Target longitudinal speed of sound among crystals of space group C2 that contain sulfur

The aim is to find which of 13 crystals of space group C2 that contain sulfur has a longitudinal speed of sound of 3.082 km/s, within 0.100 km/s. The longitudinal speed of sound is calculated with PET-MAD-S 1.6 in UPET, one candidate at a time. Each candidate's mean atomic mass is already available, as listed below.

```
candidate	mean atomic mass (u)
ZnCdCu4Sn2S8	58
CdCu2SnSe2S2	73
Cd4Hg2Te4SeS	123
In2Ag2TeS3	84
Nb4P4Se3S	64
Al2In2Se3S3	62
Al2In2Se5S	71
Nb4P4SeS3	56
Al2In2SeS5	52
CaAlInTe2S2	72
GaIn3Cd2S8	64
Ga2Cu2Te3S	85
Li2In2SeS3	52
```

For crystals of space group C2 that contain sulfur, earlier results show that a higher mean atomic mass mostly goes with a lower longitudinal speed of sound, and the choice of candidates follows this. First, ZnCdCu4Sn2S8 is calculated: 4.721 km/s. Too high, so we move to a higher mean atomic mass: Ga2Cu2Te3S, with 85 u, gives 4.062 km/s. This is too high, so a crystal with a higher mean atomic mass is next: Cd4Hg2Te4SeS, at 123 u. It gives 3.071 km/s. This is within tolerance of the target, 3.082 km/s, so this crystal is the one sought. The search took three runs.